Which of 12 crystals of space group C2 reaches a band gap of 1.436 eV, within 0.060 eV? Each candidate is calculated in turn with PBEsol in VASP.

For each candidate the formation energy is known from earlier calculations and appears in the following table.

```
candidate	formation energy (eV/atom)
Y2Sc2AlGaN6	-1.43
Ga2Ag2Se3S	-0.44
V2AuSbO7	-1.78
VZnAs	-0.11
VInAs	-0.01
Al8Sb4As3P	-0.27
Ga2In4Sb3As2P	-0.14
InAu10Bi	-0.03
LiAgP2S6	-0.39
Al2Ga4As3P3	-0.40
Zn2SnPbSb2As2	0.01
Mg2GeSnAs2P2	-0.27
```

Earlier results for crystals of space group C2 show that those with a higher formation energy mostly have a smaller band gap. The choice of candidate follows this rule.

The calculation for InAu10Bi, taken first, yields 0.000 eV.

This result is too low, so a crystal with a lower formation energy is taken next: Y2Sc2AlGaN6, with a formation energy of -1.43 eV/atom. It gives 0.698 eV.

Since the result is too low, V2AuSbO7 is taken next, with its lower formation energy of -1.78 eV/atom. It gives 1.790 eV.

The results so far, together with the rule that guided the search, place the formation energy of the wanted crystal between -1.78 eV/atom and -1.43 eV/atom, yet no untried candidate falls in that interval. The closest result, 1.790 eV, belongs to V2AuSbO7, and the search ends here after three runs.